Our question: which of 15 crystals that contain oxygen has a minimum direct gap of 5.17 eV, within 0.20 eV? We calculate the minimum direct gap for one candidate at a time, with mBEEF in VASP 6.6.1. Each candidate's mean nearest-neighbour distance is known from earlier calculations. The table lists them.

| candidate | structure | mean nearest-neighbour distance (Å) |
|---|---|---|
| InAgO2 | R-3m | 2.1114 |
| GaAgO2 | R-3m | 2.0290 |
| BaSnO3 | R-3 | 2.1782 |
| Ga2O3 | R-3c | 1.9305 |
| LaLu2YO6 | P4/mmm | 2.2679 |
| MgSc2HfO6 | R3 | 2.0503 |
| SiO2 | rutile | 1.7537 |
| SiO2 | P3_221 | 1.6053 |
| SnSiO4 | I-4 | 1.6720 |
| LaYAl2O6 | P4/mmm | 2.0101 |
| MgHfAl2O6 | R3 | 1.8986 |
| LaYIn2O6 | P4/mmm | 2.2231 |
| Ca2NiPtO6 | P-3m1 | 2.0066 |
| HfSiO4 | F-43m | 1.6636 |
| LaVO4 | I4_1/amd | 1.8391 |

For crystals that contain oxygen, past results show a trend. When the mean nearest-neighbour distance is larger, the minimum direct gap is mostly smaller. We let this guide the search.

Candidate one is LaYIn2O6, with a result of 1.99 eV. Since the value is too low, a crystal with a smaller mean nearest-neighbour distance is chosen next. This is LaVO4, with 1.8391 Å, and it gives 3.50 eV. With the result below the target, the search moved to HfSiO4, whose mean nearest-neighbour distance is smaller at 1.6636 Å, and obtained 5.12 eV. That is our crystal. In total we made three runs.